This search determines the share of N replaced by As that brings the lattice parameter a of GaN (zinc blende) to 5.27 Å, within 0.06 Å. Calculations use PBE and are performed in the unnamed plane-wave code. Runs are available only at the following settings: 0, 25, 50, 75 and 100 %.

Run 1, at 25 %: 4.86 Å. This is below the target. One run does not show in which direction to move, so a second run is made at 0 %. It gives 4.55 Å. The last two results, joined by a straight line, put the target near 58 %. The run is made at 50 %, the closest available setting, and gives 5.15 Å.

Direction correct, step insufficient. Next run at 100 %: 5.75 Å. The target lies between the results at 50 % and 100 %. The next run is at 75 %, which lies between them, and gives 5.45 Å. Result of the search: no suitable setting. The target value 5.27 Å lies between the results for the neighbouring settings 50 % and 75 %. Of these, 50 % is closer, at 5.15 Å. Interpolating linearly between them places the target near 60 %.